Our target is a volume per atom of 22.460 Å³ for SiGe7 (P3m1), within 0.040 Å³. We vary the biaxial strain in the (0001) plane and calculate each setting with Tersoff in LAMMPS 22 Jul 2025. We restrict the search to -1, -0.5, 0, +0.5 and +1 %, since the setup allows runs at these settings only.

We begin with a run at 0 %, which gives 22.277 Å³. The result so far is too low. Since stretching a crystal usually gives it more volume, the search moves to +0.5 %, which gives 22.459 Å³. The value is close enough to 22.460 Å³, so no further runs follow.